# Searching among crystals of space group Amm2 for a wanted minimum direct gap

The goal is to find which of 9 crystals of space group Amm2 has a minimum direct gap of 0.67 eV, within 0.09 eV. The minimum direct gap is calculated with PBE+D3(BJ) in the unnamed code, one candidate at a time. Earlier calculations provide the formation energy of all candidates. These values are listed below.

| candidate | formation energy (eV/atom) |
|---|---|
| MgHgH3F | −0.529 |
| AlBN2 | −0.758 |
| La2I3Cl3 | −2.204 |
| AlB5P3N3 | −0.087 |
| CdHgH3F | −0.181 |
| GaB5P3N3 | −0.041 |
| ZnHgH3F | −0.207 |
| AlB5N6 | −0.990 |
| InB5P3N3 | 0.161 |

We use a trend to guide the search. For crystals of space group Amm2, earlier results link a higher formation energy to a smaller minimum direct gap in most cases. For the first run, I chose AlB5N6. Its calculated minimum direct gap is 2.89 eV. The value lies above the target. A crystal with a higher formation energy is therefore next. This is InB5P3N3, at 0.161 eV/atom. The result is 0.43 eV. The last two results define a straight line. On this line, the target lies at a formation energy of about 0.049 eV/atom. The next candidate is GaB5P3N3, with −0.041 eV/atom. It gives 0.51 eV. Following a linear estimate, the target should lie at a formation energy of about −0.445 eV/atom. No remaining crystal is closer to this than MgHgH3F, at −0.529 eV/atom. Its result is 0.73 eV. The result lies within the tolerance. This crystal is the answer, found after four runs.